## Searching crystals of space group C2 for a target density

The search is among 16 crystals of space group C2. The target is a density of 4.6 g/cm³, within 0.1 g/cm³. Calculations are made singly, with PET-MAD-S 1.6 in UPET 0.3.1. The candidates are listed below, with their known mean atomic mass.

```
candidate,mean atomic mass (u)
Ti2SiGe3,56.95
KLiNb2O6,32.78
Sn2SeS3,68.76
Hf3Si3N8,52.27
HgCdSe2,117.74
Al3In4As7,76.05
Ga2Ag2Se3S,78.02
Sc3Al2InN6,32.31
Mg2Cd2Te3Se,91.90
Al2GaIn2As5,72.79
AgAuPb3,185.29
Al3In2As5,68.52
Al5Sb2AsN2,48.14
Cd2Pb2Sb3P,129.43
Al2Ga2P3N,37.54
In5As2P3,81.69
```

For crystals of space group C2, earlier results indicate that mean atomic mass and density mostly rise together. The candidates are chosen with this in mind.

A first calculation is made for Cd2Pb2Sb3P. It gives 6.4 g/cm³.

The value is too high. The next candidate, Mg2Cd2Te3Se, has a lower mean atomic mass (91.90 u). For it, 4.7 g/cm³ is obtained.

This crystal meets the requirement. The search is finished after two runs.